A search among crystals that contain zinc for a given formation energy

Among 14 crystals that contain zinc, one with a formation energy of -1.2083 eV/atom (tolerance 0.0700 eV/atom) is sought. Candidates are calculated one after the other with rev-vdW-DF2 in VASP 6.6.1. The table below gives the mean nearest-neighbour distance of the candidates, as obtained in earlier calculations.

```
candidate   structure  mean nearest-neighbour distance (Å)
ZnPbTe2        Pmn2_1                                2.734
ZnPbSeS        P6_3mc                                2.531
Zn2GeS3          P3m1                                2.376
ZnPbS2          P-6m2                                2.477
ZnGeO2         P4/nmm                                2.025
ZnSn7S8            Cm                                2.561
Mg2ZnSnO5        P3m1                                2.023
Zn4SnTe4Se        R3m                                2.848
Zn3CS             R32                                2.125
ZnPbTe2         P-6m2                                2.790
ZnGa2S4         I-42m                                2.312
ZnSiF6         P4/mmm                                1.766
Zn3GeO4           R3m                                1.994
Zn3CdCl8         R-3m                                2.496
```

Since earlier results for crystals that contain zinc show that a larger mean nearest-neighbour distance mostly goes with a higher formation energy, the mean nearest-neighbour distance serves as a guide in this search. A first calculation, for Zn3GeO4, yields -1.4019 eV/atom. To bring the value up, we go to a larger mean nearest-neighbour distance. The candidate Zn3CS, at 2.125 Å, gives 0.0735 eV/atom. A straight line through the last two results places the target at a mean nearest-neighbour distance of about 2.011 Å. The closest remaining candidate is Mg2ZnSnO5 (2.023 Å), which gives -2.0300 eV/atom. Following a straight line through the last two results, the target should lie near a mean nearest-neighbour distance of 2.063 Å. The closest remaining candidate, ZnGeO2 at 2.025 Å, gives -1.1798 eV/atom. It matches the target of -1.2083 eV/atom within the tolerance, and the search stops after four runs.